Screening crystals of space group R3 by minimum direct gap

Which of 8 crystals of space group R3 has a minimum direct gap of 3.458 eV, within 0.060 eV? Candidates are calculated one at a time with PW91 using GPAW. The input structures had been relaxed with PBEsol. The mean atomic mass is already known for each candidate. It is listed below.

```
candidate   mean atomic mass (u)
Li2BiSbO6                     44
MgHgGeSnO6                    51
Y2ScBiO6                      53
Li2TaPO6                      32
Li2NbVO6                      25
AlGaIn2O6                     42
ScIn3O6                       49
Sc2GaInO6                     37
```

Earlier results for crystals of space group R3 show a trend. Those with a higher mean atomic mass mostly have a smaller minimum direct gap. This trend guides the choice of candidates.

The first candidate is ScIn3O6. Its minimum direct gap comes out as 2.330 eV.

This is too low. So a crystal with a lower mean atomic mass is next: Sc2GaInO6, with 37 u. It gives 3.494 eV.

This crystal meets the target. No further candidates were checked.